At what thickness of a film with (100) faces does WMoN2 (Pmm2) get a surface energy of 1.974 J/m², within 0.007 J/m²? Calculations with PET-OMAD-S in UPET answer that. As for the grid, it covers 4.3, 7.1, 10 and 12.8 Å and nothing in between, since no other settings could be run.

The first run, at 12.8 Å, gives 1.953 J/m². With the first run at the end of the range already too low, the search could only move one way. Running 7.1 Å gave 1.999 J/m². Between 7.1 Å and 12.8 Å the target is crossed, so 10 Å comes next. That gives 1.970 J/m². With that, the target is met within tolerance and no further runs are needed.